Selection of crystals that contain indium by mean nearest-neighbour distance

The search seeks, among 10 crystals that contain indium, one with a mean nearest-neighbour distance of 2.052 Å to within 0.040 Å, calculating each candidate in turn with PBE in SIESTA. Known values of mean atomic mass for the candidates are as follows.

```
candidate    structure  mean atomic mass (u)
AlIn4As4P         I4mm                    82
InAuO2        P6_3/mmc                    86
BaNaGaIn2P4      P-42m                    65
GaInN2             R3m                    53
AlInBN3           P2_1                    32
ScInAg2        Heusler                    94
Ga2InB3N6         P3m1                    31
AlIn3Sb4         P-43m                   107
In4SbAs2P          R3m                    95
YSc2InAs4       I4/mmm                    74
```

The choice is guided by earlier results for crystals that contain indium, in which the mean nearest-neighbour distance is mostly larger where the mean atomic mass is higher.

BaNaGaIn2P4 is taken first and gives 2.659 Å.

The value is too high. Ga2InB3N6 is calculated next, because its mean atomic mass of 31 u is lower. The result is 1.716 Å.

Since the value is too low, GaInN2 follows, with its higher mean atomic mass of 53 u. The result is 2.029 Å.

It is thus the crystal sought, found after three runs.